Here the question is which of 13 gold-doped crystals has a substitution energy of 1.60 eV, within 0.10 eV. To answer it, I calculate the substitution energy with r2SCAN in the unnamed code, one crystal at a time.

The following table lists the distance to the site's neighbours for every candidate, as known from earlier calculations.

```
candidate   crystal structure                      defect  mean distance to neighbours (Å)
CdCuAgSiS4                I-4  Au-doped, cell of 32 atoms                             2.51
CaCuP                P6_3/mmc  Au-doped, cell of 24 atoms                             2.45
CdSiAs2                 I-42d  Au-doped, cell of 40 atoms                             2.55
Ti                        hcp  Au-doped, cell of 36 atoms                             2.90
Pd2Si                   P-62m  Au-doped, cell of 27 atoms                             2.52
MgCdSiSnO6                 R3  Au-doped, cell of 40 atoms                             2.32
Zn2CdTe3                 P3m1  Au-doped, cell of 24 atoms                             2.72
HgZnTe2                   R3m  Au-doped, cell of 28 atoms                             2.74
Ti2Pd                  I4/mmm  Au-doped, cell of 27 atoms                             2.76
ZrPd7As2               I4/mmm  Au-doped, cell of 30 atoms                             2.87
Ta2Si                  I4/mcm  Au-doped, cell of 24 atoms                             2.68
Ge2SnTe2Se                 Cm  Au-doped, cell of 24 atoms                             3.04
CoSi                    P2_13  Au-doped, cell of 32 atoms                             2.62
```

Earlier results for gold-doped crystals show that those with a larger distance to the site's neighbours mostly have a lower substitution energy. I use this to guide my choice.

First I calculate Au-doped Ti2Pd, which gives 0.39 eV. To bring the value up, I go to a crystal with a smaller distance to the site's neighbours: Au-doped Ta2Si (2.68 Å). It gives 2.09 eV. Fitting a straight line through the two latest results, I estimate a distance to the site's neighbours of about 2.70 Å. No remaining crystal is closer than Au-doped Zn2CdTe3, with 2.72 Å, which gives 1.54 eV. With this crystal I have found the one with 1.60 eV, after three runs in all.